**Adjusting the biaxial strain in the (100) plane to set the in-plane stress of AlIn3AsN3 (Pm)**

In this section, the biaxial strain in the (100) plane was sought at which the in-plane stress of AlIn3AsN3 (Pm) reached -6.09 GPa to within 0.60 GPa. The runs were made with r2SCAN in VASP. Calculations could be performed at -2.4, -1.2, +1.2 and +2.4 %, and at these settings alone.

Starting at +2.4 %, the calculation gave 5.14 GPa.

The value obtained so far was too high. Since more stretching needs more tensile stress, the next run used +1.2 %, which gave 2.70 GPa.

A linear estimate from the last two runs placed the target near -3.1 %. The run was made at the nearest available setting, -2.4 %, and gave -6.06 GPa.

This lay within the tolerance of the target, and the search ended there after three runs.